Which of the crystals that contain titanium has the wanted Young's modulus

We look for a crystal among 11 crystals that contain titanium with a Young's modulus of 318.49 GPa. A deviation of up to 8.00 GPa is accepted. Each candidate is calculated separately with MACE 0.3.16 at the MACE-MPA-0 level.

Earlier calculations give the volume per atom of each candidate. The table below lists them.

| candidate | structure | volume per atom (Å³) |
|---|---|---|
| TiRu2W | P4/mmm | 14.52 |
| Zr2TiN | P6_3/mmc | 17.02 |
| HfTiGa2As2 | C2 | 16.67 |
| TiNbVN3 | P3m1 | 9.65 |
| Ti2Mo2Si5Ge3 | Amm2 | 14.24 |
| TiTaNb2Ru4 | Amm2 | 15.77 |
| Sc2Ti2O7 | Fd-3m | 10.90 |
| Ti2TaAlW4 | P4/mmm | 16.05 |
| TiAl3Co3Mo | R-3m | 13.19 |
| Ti2MnAl2FeNi2 | P-4m2 | 12.41 |
| Zr4Ti3VSi8 | Pm | 16.12 |

For crystals that contain titanium, earlier results link volume per atom and Young's modulus. As the volume per atom rises, the Young's modulus usually falls. The choice follows that link.

The first candidate is HfTiGa2As2. Its Young's modulus comes out as 142.86 GPa. Below target. The next choice is Sc2Ti2O7, with a smaller volume per atom of 10.90 Å³. Its result is 248.72 GPa. This is too low. So we pick a crystal with a smaller volume per atom: TiNbVN3, at 9.65 Å³. It gives 320.97 GPa. This crystal meets the target of 318.49 GPa within the tolerance. We stop here, after three runs.